### Tuning the band gap of SrSb2O6 (P-31m) by biaxial strain in the (0001) plane

The target is a band gap of 3.1 eV for SrSb2O6 (P-31m), with an accepted deviation of 0.1 eV. The required biaxial strain in the (0001) plane is found from a series of PBE calculations in VASP. Calculations can be performed only at -1.5, 0, +1.5 and +3 %.

At +3 %, a value of 2.2 eV is obtained in the first run.

Because the first run was placed at the end of the available range and its value was too low, the search is restricted to the settings on one side. The next run uses +1.5 %, and 2.5 eV is obtained.

From a linear estimate based on the last two results, the target is expected near −1.5 %. The closest setting that can be used is −1.5 %, where 3.1 eV is obtained.

The search therefore ends, the target of 3.1 eV having been reached within the tolerance after three runs.